Looking through crystals of space group P4/mmm that contain ruthenium for a target density of states near the Fermi level

The question was which of 11 crystals of space group P4/mmm that contain ruthenium comes to a density of states near the Fermi level of 1.3 states/eV per atom, within 0.1 states/eV per atom. I calculated the density of states near the Fermi level one candidate at a time with PW91 in VASP.

For each candidate, the mean nearest-neighbour distance is known from earlier calculations. Here they are:

\begin{tabular}{lr}
\hline
candidate & mean nearest-neighbour distance (Å) \\
\hline
Be2PtRu & 2.4232 \\
Al2CuRu & 2.5893 \\
TaRu3W4 & 2.7275 \\
RuW & 2.7563 \\
TaRu & 2.7617 \\
Ti2CuRu & 2.6636 \\
RuMo & 2.7511 \\
HfRuSe4 & 2.7044 \\
Al2Ru & 2.5488 \\
NbRu & 2.7680 \\
Nb2CuRu & 2.7478 \\
\hline
\end{tabular}

Since earlier results for crystals of space group P4/mmm that contain ruthenium show that a larger mean nearest-neighbour distance mostly comes with a higher density of states near the Fermi level, I let this guide the choice. The search began with Al2Ru, at 0.4 states/eV per atom. Being too low, the result pointed to a crystal with a larger mean nearest-neighbour distance. That was NbRu, at 2.7680 Å, with a result of 1.2 states/eV per atom. This is therefore the crystal the search was meant to find, reached after two runs.